## Selecting from crystals that contain copper by elastic constant C11

This search goes through 11 crystals that contain copper to find one with an elastic constant C11 of 184.4 GPa within 6.0 GPa. The calculations use SevenNet-0 in SevenNet, one crystal at a time. Previous calculations have established the volume per atom of each candidate. These values are collected here.

| candidate | volume per atom (Å³) |
|---|---|
| GaCuO2 (P3m1) | 12.3 |
| Al2CoCu (Heusler) | 12.2 |
| Co2CuSn (Heusler) | 13.1 |
| CuBiO3 (R-3c) | 14.2 |
| Be4CdCu (F-43m) | 10.5 |
| CuAgHgSnTe4 (I-4) | 33.0 |
| Al3CuAs2Se2 (P-4m2) | 22.8 |
| AlCuTe2 (P3m1) | 28.0 |
| K2GaCuCl6 (Fm-3m) | 24.2 |
| Al2CuIr (P3m1) | 14.4 |
| CeZnCuO4 (I4mm) | 12.4 |

Among crystals that contain copper, a larger volume per atom has mostly gone together with a lower elastic constant C11 in earlier results. The search uses this as a guide.

1. Starting with CuAgHgSnTe4, we obtain an elastic constant C11 of 49.3 GPa.
2. To bring the value up, we go to a smaller volume per atom. The candidate Al2CuIr, at 14.4 Å³, gives 141.9 GPa.
3. Since the value is too low, the next candidate is Al2CoCu, with a smaller volume per atom of 12.2 Å³. Its result is 161.4 GPa.
4. This is too low, so a crystal with a smaller volume per atom is next: Be4CdCu, whose volume per atom is 10.5 Å³. It gives 187.1 GPa.

Since this is within the tolerance of the target, no further crystals need to be examined.